At what biaxial strain in the (001) plane does the effective electron mass of ZrHf3O8 (P-42m) reach 1.02 mₑ, within 0.01 mₑ? Calculations with r2SCAN in the unnamed code are used to answer this. Calculations are available at the following settings only: -2.25, -1.5, -0.75 and 0 %.

A first run at 0 % gives 0.94 mₑ.

The search began at the end of the range. That first value was too low. So the remaining settings all lie on one side. Next comes -1.5 %, which gives 1.01 mₑ. This falls within the tolerance of the target, so the search ends.